Search for the biaxial strain in the (111) plane that gives HgSe (zinc blende) a target density

The question is at which biaxial strain in the (111) plane the density of HgSe (zinc blende) reaches 7.931 g/cm³, within 0.020 g/cm³. Calculations with r2SCAN in VASP 6.6.1 answer it. No runs can be made at settings other than -2.4, -1.2, 0, +1.2 and +2.4 %.

At 0 %, the first run gives 7.817 g/cm³.

The current value is too low. It is known that stretching a crystal usually lowers its density. The next setting is chosen on that basis. The run uses -1.2 %. It gives 7.919 g/cm³.

This matches the target of 7.931 g/cm³ closely enough. The search ends.